# A screen of crystals that contain selenium for a chosen band gap

Here the aim was a band gap of 2.2 eV, within 0.1 eV, among 12 crystals that contain selenium. Each candidate was calculated in turn at the HSE06 level in VASP. All calculations were performed on structures relaxed beforehand with r2SCAN.

Known values of the mean atomic mass for all candidates are given in the following table.

| candidate | structure | mean atomic mass (u) |
|---|---|---|
| Mg4BeSe5 | I-4 | 50 |
| Sn2Se3S | R-3m | 84 |
| Zn5TeSeS3 | R3m | 63 |
| GaCd2AgSe2S2 | Fmm2 | 78 |
| CdWSe4 | Pnc2 | 102 |
| Bi2Se2IBr | Pmn2_1 | 130 |
| In5AuSe8 | F-43m | 100 |
| Pb3Te2Se | P-3m1 | 159 |
| ZnAlAsSe | R3m | 62 |
| Cd5TeSeS3 | R3m | 86 |
| CuAgHgGeSe4 | I-4 | 95 |
| Hg8Te7Se | Pmm2 | 161 |

For crystals that contain selenium, earlier results indicate that the band gap is mostly smaller where the mean atomic mass is higher. This served as a guide in the search. For Pb3Te2Se, the first candidate, the calculated band gap is 1.1 eV. Next, Bi2Se2IBr was chosen for its lower mean atomic mass of 130 u, since the previous value was too low. It yields 2.2 eV. No other candidates were needed, because this crystal meets the target of 2.2 eV within the tolerance.